At what biaxial strain in the (001) plane does the volume per atom of Mg2ZnO3 (C2/m) come to 9.356 Å³, within 0.020 Å³? The runs below, done with PBEsol in VASP, answer this. Keep in mind that we can run it at -3, -2, -1 and 0 %, and at no other setting.

Starting at 0 %, the result was 9.475 Å³. The value so far is too high. Since stretching a crystal usually gives it more volume, the next setting belongs on the side that corrects this, so I tried −1 %, which gives 9.356 Å³. This result is close enough to 9.356 Å³, so no further runs are needed. The search took two runs in total.